### Which of the crystals of two elements reaches the wanted density?

Which of 9 crystals of two elements has a density of 6.6 g/cm³, within 0.3 g/cm³? We calculate the density one candidate at a time with PBEsol in VASP.

Each candidate comes with a known mean atomic mass, listed below.

| candidate | mean atomic mass (u) |
|---|---|
| MnO2 (Pnnm) | 28.98 |
| GdPd (Cmcm) | 131.84 |
| LaAs (rock salt) | 106.92 |
| Zr3O (P6_322) | 72.42 |
| Zr10Sn7 (P-31m) | 102.54 |
| WC (wurtzite) | 97.93 |
| Sb3N5 (Cmcm) | 54.41 |
| Cr3Ge (Cu3Au type) | 57.15 |
| HfTa (Cmmm) | 179.72 |

Earlier results for crystals of two elements show that those with a higher mean atomic mass mostly have a higher density, and this guides the choice. Our first calculation, for HfTa, yields a density of 15.6 g/cm³. To bring the value down, we take Cr3Ge, a crystal with a lower mean atomic mass of 57.15 u. The result is 8.0 g/cm³. A linear estimate from the last two results suggests a mean atomic mass of roughly 34.57 u. The closest remaining candidate is MnO2, with 28.98 u, whose calculation yielded 5.3 g/cm³. By linear estimate from the last two results, the target lies near a mean atomic mass of 42.54 u. The closest remaining candidate, Sb3N5 at 54.41 u, gives 6.6 g/cm³. This is the crystal in question, and the search ends after four runs.